Target: an electron affinity of 4.30 eV for CdS (wurtzite), with a tolerance of 0.04 eV. The setting to vary is the thickness of a film with (10-10) faces, and the calculations use HSE06@PBE in GPAW. These calculations start from structures that had already been relaxed with PBE. Only the settings 3.6, 7.3, 10.9 and 14.6 Å are available, so the search is limited to these values.

The search opens with a run at 14.6 Å, which gives 4.41 eV. The value from the first run, made at the extreme setting, is too high. With only one direction left, we take 10.9 Å next. The result is 4.31 eV. The result matches the target within the tolerance, so we stop here.